Search over 15 crystals that contain barium for a minimum direct gap of 6.139 eV, within 0.200 eV. Method: PBE0@PBE. Program: GPAW. One candidate per run. Structures were relaxed with PBE before these calculations. For every candidate, the mean atomic mass is already known. It is listed below.

\begin{tabular}{lrr}
\hline
candidate & structure & mean atomic mass (u) \\
\hline
BaSr3F8 & Pm-3m & 46 \\
Ba2SnO4 & I4/mmm & 65 \\
BaSrZr2O6 & Cmmm & 50 \\
BaCd2P2 & P-3m1 & 85 \\
BaHfMoO6 & F-43m & 56 \\
BaBPF10 & P-62m & 28 \\
BaCaHf2O6 & P4/mmm & 63 \\
BaHf2SnO6 & Amm2 & 71 \\
BaClF & P4/nmm & 64 \\
Ba2LaSbO6 & R-3 & 63 \\
BaSn2PbO6 & P4/mmm & 68 \\
Ba4HfO6 & R-3c & 75 \\
BaF2 & fluorite & 58 \\
Ba2LaTaO6 & R-3 & 69 \\
BaLiGaF6 & P312 & 36 \\
\hline
\end{tabular}

For crystals that contain barium, earlier results indicate that the minimum direct gap is mostly smaller where the mean atomic mass is higher. The search uses this to decide which candidate to try.

First candidate: BaSn2PbO6, with 3.784 eV. Too low. Next is a crystal with a lower mean atomic mass, BaHfMoO6 at 56 u. Result: 3.780 eV. The rule of thumb fails for BaHfMoO6. Its result lies further from the target. Other things than the mean atomic mass matter too. Search continues. Since the value is too low, a candidate with a lower mean atomic mass is chosen. BaSr3F8 (46 u) gives 9.525 eV. Linear estimate: a mean atomic mass of about 52 u. Nearest remaining candidate: BaSrZr2O6, with 50 u. Result: 5.949 eV. This is the crystal searched for. The search ends.